**Tuning the mean nearest-neighbour distance of Si3Ge5C2 (R3m) by biaxial strain in the (0001) plane**

For Si3Ge5C2 (R3m), the question is which biaxial strain in the (0001) plane gives a mean nearest-neighbour distance of 2.1539 Å within 0.0020 Å. Each run is a MACE-MPA-0 calculation in MACE. Calculations are available only at -3, -1.5, 0, +1.5 and +3 %.

The search begins at 0 % with a result of 2.1630 Å. So far the value is too high. It is known that stretching a crystal usually moves its atoms apart. Accordingly -3 % is tried next and yields 2.1463 Å.

By linear estimate from the last two runs, the target lies near -1.6 %. The run at -1.5 %, the closest setting available, gives 2.1533 Å. This value is close enough to 2.1539 Å, so no further runs are needed. Total: three runs.